For a set of 11 point defects in crystals that contain sulfur, a candidate with a maximum gap near the Fermi level of 0.667 eV, within 0.050 eV, was sought. The calculations were performed with the unnamed plane-wave code and PBE, one candidate at a time. The following table lists the candidates together with their distance to the site's neighbours, taken from earlier calculations.

| candidate | crystal structure | defect | mean distance to neighbours (Å) |
|---|---|---|---|
| Pb5Se3S2 | C2/m | 16.7% Cl | 3.19 |
| Al2S3 | P6_1 | P-doped, cell of 30 atoms | 2.41 |
| InTlP2S7 | C2 | As-doped, cell of 33 atoms | 2.21 |
| Zn3CdTe2SeS | Cm | Br-doped, cell of 32 atoms | 2.89 |
| TiSn3S8 | R-3m | Nb-doped, cell of 48 atoms | 2.50 |
| PbS | rock salt | Se-doped, cell of 32 atoms | 3.06 |
| ZnS | P6_3mc | 25% In | 2.68 |
| MgHgS2 | P-4m2 | Au-doped, cell of 32 atoms | 2.51 |
| Zn3SeS2 | P3m1 | I-doped, cell of 48 atoms | 2.79 |
| Ag4SO | P-43m | N-doped, cell of 24 atoms | 2.03 |
| Pb3TeS2 | P-3m1 | Se-doped, cell of 24 atoms | 3.15 |

The choice of the next candidate was based on earlier results for point defects in crystals that contain sulfur, according to which a larger distance to the site's neighbours is mostly accompanied by a smaller maximum gap near the Fermi level.

1. The first candidate was I-doped Zn3SeS2, for which a maximum gap near the Fermi level of 1.459 eV was obtained.
2. The value being above the target, the next candidate was Pb5Se3S2 with 16.7% Cl, which has a larger distance to the site's neighbours (3.19 Å). It gave 0.340 eV.
3. According to a linear estimate, the target corresponded to a distance to the site's neighbours of about 3.07 Å. The next candidate was Se-doped PbS (3.06 Å), which gave 0.472 eV.
4. Fitting a straight line to the last two results pointed to a distance to the site's neighbours of about 2.87 Å. Next was Br-doped Zn3CdTe2SeS, with 2.89 Å, the nearest available. Result: 0.702 eV.

This crystal is therefore the one that was sought, and the search was ended.